## Finding the biaxial strain in the (0001) plane that gives Al2BiP (R-3m) a chosen density

For Al2BiP (R-3m) I look for the biaxial strain in the (0001) plane at which the density comes to 5.73 g/cm³, within 0.02 g/cm³, using PET-MAD-S 1.6 calculations in UPET 0.3.1. The runs I have available cover -2.4, -1.2, 0, +1.2 and +2.4 % and nothing in between.

At 0 % I obtain 5.92 g/cm³. The value so far is too high. Since stretching a crystal usually lowers its density, I move to +2.4 %, which gives 5.74 g/cm³. So the target is met at +2.4 %, with 5.74 g/cm³, after two runs.